Calculations with MACE-MPA-0+D3(BJ), run in MACE 0.3.16, can tell us at which biaxial strain in the (0001) plane the volume per atom of MoS2 (R3m) comes to 17.93 Å³, within a tolerance of 0.03 Å³. Only the following settings can be computed: 0, +0.75, +1.5 and +2.25 %.

At 0 %, the starting point, the result is 17.51 Å³. The value so far is too low. Since stretching a crystal usually gives it more volume, the next setting to try is +0.75 %, on the side this points to. It gives 17.72 Å³. A straight line through the last two runs reaches the target at about +1.50 %. The nearest available setting is +1.5 %, which gives 17.94 Å³. That result lies within the tolerance, and the search ends here, after three runs.